We search 12 crystals of two elements for an effective electron mass of 0.754 mₑ, within 0.030 mₑ, running LDA in Quantum ESPRESSO for one candidate at a time. Structural relaxation was done beforehand, with PBEsol.

The candidates and their band gap, as found in earlier calculations, are these:

```
candidate    structure  band gap (eV)
CO2           P4_12_12            6.5
PtN2              Pa-3            1.7
GaN           wurtzite            2.0
AlN               Pa-3            2.2
MgTe          wurtzite            2.3
Y2O3             P-3m1            4.1
CdS             P6_3mc            0.8
LiF          rock salt            9.0
GeO2             I-42d            3.7
ZnSe          wurtzite            1.1
BaSe         rock salt            1.8
SiC        zinc blende            1.3
```

The choice is guided by earlier results for crystals of two elements, where a larger band gap mostly went along with a larger effective electron mass.

The calculation for BaSe, our first candidate, gives an effective electron mass of 0.392 mₑ. Because the result is too low, Y2O3 is calculated next. Its band gap of 4.1 eV is larger, and it yields 0.784 mₑ. This crystal meets the target, and the search ends after two runs.